Which biaxial strain in the (001) plane brings the strain normal to the plane of Si (diamond) to 0.316 %, within 0.080 %? EDIP calculations in LAMMPS give the answer. Settings are limited to -1, -0.5, +0.5 and +1 %.

First run at -1 %: 0.738 %. The current result is too high. This points to -0.5 %, because a crystal that is stretched in a plane usually gets thinner across it, and the run at -0.5 % gives 0.372 %. The target, 0.316 %, is reached within tolerance, so the search ends here after two runs.